## Adjusting biaxial strain in the (10-10) plane to reach a specified minimum direct gap in InP (wurtzite)

At which biaxial strain in the (10-10) plane does the minimum direct gap of InP (wurtzite) reach 0.698 eV, within 0.004 eV? Calculations with PBEsol in VASP 6.6.1 are used to find it. Only the settings -2.4, -1.6, -0.8 and 0 % are available for runs.

Run 1, at 0 %: 0.633 eV.

Because the first run sat at the edge of the range and its value was too low, the search can only move in one direction. −0.8 % is next and yields 0.670 eV.

A straight line through the last two runs reaches the target at about −1.41 %. The nearest available setting is −1.6 %, which gives 0.700 eV.

This is within the tolerance, and the search ends after three runs.